Screening films that contain zinc for a target minimum direct gap

Among 10 films that contain zinc, which one has a minimum direct gap of 4.92 eV to within 0.07 eV? I find out by calculating candidates one by one with HSE06, in the unnamed plane-wave code.

For each candidate, the table gives its mean nearest-neighbour distance from earlier calculations.

| candidate | crystal structure | film | mean nearest-neighbour distance (Å) |
|---|---|---|---|
| ZnInAsSe(11-20) | R3m | 12.5 Å | 2.493 |
| MgZn2N2(10-11) | P-3m1 | 12.8 Å | 2.064 |
| ZnGaAgSe3(010) | Cm | 4.0 Å | 2.390 |
| ZnInAsTe(11-20) | R3m | 6.4 Å | 2.536 |
| Sr2ZnAsP(110) | Cmc2_1 | 12.2 Å | 2.637 |
| Zn2GaNO2(100) | Cmc2_1 | 9.6 Å | 1.911 |
| ZnP2(100) | Pna2_1 | 4.6 Å | 2.224 |
| ZnMoO4(110) | P2/c | 3.6 Å | 1.772 |
| Zn4CdTe4Se(100) | Imm2 | 4.3 Å | 2.531 |
| Mg2ZnCdSe4(100) | I-42m | 11.8 Å | 2.446 |

Earlier results for films that contain zinc show that those with a larger mean nearest-neighbour distance mostly have a smaller minimum direct gap, and I use this to guide the choice.

Beginning with MgZn2N2(10-11), I get 1.29 eV. That is too low, so I turn to a crystal with a smaller mean nearest-neighbour distance: ZnMoO4(110), whose mean nearest-neighbour distance is 1.772 Å. It gives 4.91 eV. This is the crystal I was looking for.